# Finding the biaxial strain in the (010) plane at which In2Ni3Bi2 (C2/m) reaches a wanted strain normal to the plane

I search for the biaxial strain in the (010) plane at which the strain normal to the plane of In2Ni3Bi2 (C2/m) comes to 2.45 %, accepting a deviation of 0.20 %. Each run is a MACE-MPA-0 calculation in MACE. Only the following settings can be computed: -2.4, -1.2, +1.2 and +2.4 %.

Starting at +2.4 %, I get -2.33 %. +1.2 % is the next setting I try, because the value is too low and a crystal that is stretched in a plane usually gets thinner across it. It yields -1.15 %. From the last two points, a straight line gives roughly -2.5 %. The closest setting I can use is -2.4 %, and it gives 2.33 %. The run at -2.4 % gives 2.33 %, which lies within the tolerance. So the answer is -2.4 %, found in three runs.